# Finding the strain along a shortest lattice vector under uniaxial stress that gives SnS2 (single layer) a chosen mean nearest-neighbour distance

This search looks for the strain along a shortest lattice vector under uniaxial stress that gives SnS2 (single layer) a mean nearest-neighbour distance of 2.5551 Å, to within 0.0010 Å. Each run is a PBEsol calculation in GPAW. Runs can be made at 0, +1, +2 and +4 % only.

A first calculation at 0 % yields 2.5676 Å. A result that is too high at an extreme setting leaves settings on one side only. The search therefore continued with +1 %. This run gave 2.5619 Å.

A straight line through the last two runs reaches the target at about +2.2 %. The nearest available setting is +2 %. It gives 2.5557 Å. This is close enough to the target. The search took three runs in all.